Using PET-OMat-S+D3(BJ) in UPET, we searched for the share of P replaced by Sb at which the volume per atom of AlInAsP (P3m1) equalled 26.914 Å³ within 0.200 Å³. Calculations were limited to the settings 0, 33.3, 66.7 and 100 %.

A first run was made at 100 %. It gave 28.776 Å³.

With the first run at the end of the available range and its result too high, every remaining candidate lay on one side. We took 66.7 % next and obtained 27.032 Å³.

The value was within the tolerance of the target, which ended the search.